Target: ionisation energy of 9.094 eV, within 0.060 eV, among 9 films that contain silicon. Method HSEsol, program VASP 6.6.1, one candidate per run. Relaxation of the structures had been done with PBE in advance. From earlier calculations, the band gap is available for every candidate. These values are tabulated below.

| candidate | crystal structure | film | band gap (eV) |
|---|---|---|---|
| SiC(10-10) | wurtzite | 13.4 Å, H-capped | 3.51 |
| Si2Ge3Sn(100) | I-4m2 | 4.1 Å, H-capped | 2.10 |
| Si2Ge(11-20) | P3m1 | 3.9 Å, H-capped | 2.82 |
| SiGeSn(010) | Cm | 6.3 Å, H-capped | 2.07 |
| SiGeO4(010) | Cmmm | 12.4 Å | 3.73 |
| SiGe(11-20) | P-3m1 | 9.9 Å, H-capped | 1.71 |
| Si3N4(0001) | P6_3/m | 4.4 Å | 2.43 |
| Si3SnC4(11-20) | R3m | 6.4 Å | 1.25 |
| Li4SiGeS6(010) | Cm | 17.7 Å | 3.41 |

Previous results show that, for films that contain silicon, the band gaps and ionisation energies mostly rise together: a larger band gap goes with a higher ionisation energy. The choice was made accordingly.

SiGeSn(010) is calculated first: 5.202 eV.

The value falls short of the target. A larger band gap is chosen, that of SiGeO4(010) (3.73 eV), giving 9.075 eV.

With this result the search ends, since this crystal is the one being looked for.